From a set of 10 films with (100) faces that contain copper, a crystal with a surface energy of 0.98 J/m², within 0.05 J/m², is to be found. For this, EAM calculations in LAMMPS are carried out on one candidate after another. Earlier calculations provide the mean nearest-neighbour distance for every candidate. These values are given in the following table.

```
candidate      crystal structure    film  mean nearest-neighbour distance (Å)
CuAu(100)                   Pmmn   8.4 Å                               2.5649
CoCu4(100)                  C2/m   3.7 Å                               2.4673
Al2Cu(100)                  C2/m  11.9 Å                               2.6193
NiCu2(100)                  C2/m  15.2 Å                               2.5081
CoCuAg2(100)                Ama2   6.5 Å                               2.6071
Co2Cu4Ag(100)               C2/m  15.8 Å                               2.5164
Al6Cu(100)                  C2/m  16.8 Å                               2.6282
Co2NiCu(100)              I4/mmm   5.1 Å                               2.4880
Ni2Cu5(100)                 C2/m   8.2 Å                               2.5135
NiCu5(100)                  C2/m  18.4 Å                               2.5303
```

Among films with (100) faces that contain copper, earlier results indicate that a larger mean nearest-neighbour distance mostly goes with a lower surface energy. The search uses this as a guide.

The first calculation concerns Ni2Cu5(100). Its surface energy comes out at 2.44 J/m². As the value is too high, a candidate with a larger mean nearest-neighbour distance is selected, namely Al6Cu(100), with 2.6282 Å. Its result is 0.95 J/m². This satisfies the tolerance, so the crystal is the one sought. The search required two runs in total.